### The biaxial strain in the (010) plane needed for a chosen volume per atom in HC (Pbca)

Target: a volume per atom of 9.37 Å³ for HC (Pbca), with a tolerance of 0.01 Å³. We vary the biaxial strain in the (010) plane and calculate each case with rVV10 in the unnamed code. Any run has to use one of 0, +0.75, +1.5 and +2.25 %. Settings in between are not available.

The first run, at 0 %, gives 9.31 Å³.

The current value is too low, and stretching a crystal usually gives it more volume. So the next run uses +0.75 %. The result is 9.37 Å³.

That lands within the tolerance around the target 9.37 Å³, and we stop.